Question: at which biaxial strain in the (001) plane does the density of Ba2NbSnO6 (P4/mmm) reach 6.92 g/cm³, within 0.01 g/cm³? We answer this with PBEsol calculations in VASP. Only the settings -2.25, -1.5, -0.75 and 0 % are available for runs.

Starting point: 0 %. This gives 6.75 g/cm³. The last result is too low. The relevant physics is that stretching a crystal usually lowers its density. -0.75 % lies on the side this suggests. Its result is 6.84 g/cm³. The last two runs suggest, by a straight line, a setting of about -1.42 %. The closest we can use is -1.5 %. It gives 6.92 g/cm³. That is close enough to 6.92 g/cm³. We stop after three runs.